Using VASP 6.6.1 with PBE, 14 crystals of space group R-3m that contain iron are screened one at a time for a formation energy of -0.29 eV/atom, within 0.02 eV/atom. From earlier calculations, the mean nearest-neighbour distance of each candidate is:

```json
[
  {"candidate": "TaNbGa2Fe4", "mean nearest-neighbour distance (Å)": 2.56},
  {"candidate": "FeNi", "mean nearest-neighbour distance (Å)": 2.52},
  {"candidate": "FeRuSi4", "mean nearest-neighbour distance (Å)": 2.34},
  {"candidate": "In2Fe3", "mean nearest-neighbour distance (Å)": 2.58},
  {"candidate": "FeNi6Pt", "mean nearest-neighbour distance (Å)": 2.50},
  {"candidate": "AlInFe2Co4", "mean nearest-neighbour distance (Å)": 2.44},
  {"candidate": "Fe3SnPb", "mean nearest-neighbour distance (Å)": 2.62},
  {"candidate": "Fe3Bi3S8", "mean nearest-neighbour distance (Å)": 2.45},
  {"candidate": "Ti2InFe4As", "mean nearest-neighbour distance (Å)": 2.46},
  {"candidate": "Fe4Co3", "mean nearest-neighbour distance (Å)": 2.50},
  {"candidate": "Li3FeNi3O8", "mean nearest-neighbour distance (Å)": 1.94},
  {"candidate": "FePt", "mean nearest-neighbour distance (Å)": 2.69},
  {"candidate": "FeRu", "mean nearest-neighbour distance (Å)": 2.61},
  {"candidate": "Fe2SO", "mean nearest-neighbour distance (Å)": 2.24}
]
```

As earlier results for crystals of space group R-3m that contain iron show, a larger mean nearest-neighbour distance usually means a higher formation energy. Candidates are chosen with this in mind. First up is Fe3SnPb, at 0.14 eV/atom. That is too high, so a crystal with a smaller mean nearest-neighbour distance is next: AlInFe2Co4, with a mean nearest-neighbour distance of 2.44 Å. It gives -0.14 eV/atom. Drawing a straight line through the last two points places the target near a mean nearest-neighbour distance of 2.34 Å. FeRuSi4 (2.34 Å) is nearest among those left and gives -0.28 eV/atom. Target of -0.29 eV/atom met. This crystal is the one the search was after.